Finding the pressure that gives CuAu (P4/mmm) a chosen lattice parameter a

At which pressure does CuAu (P4/mmm) reach a lattice parameter a of 2.843 Å, within 0.002 Å? We answer this with PBE calculations in VASP 6.6.1. Runs can only be done at 0, 1.5, 3, 4.5 and 6 GPa.

We start at 0 GPa and obtain 2.876 Å.
Next comes 3 GPa, chosen because pressure usually shortens the lattice parameters and the value so far is too high. This run gives 2.858 Å.
Next, a linear estimate: about 5.5 GPa. The nearest available setting is 6 GPa, and it gives 2.843 Å.
That is close enough to the target of 2.843 Å, and the search stops here.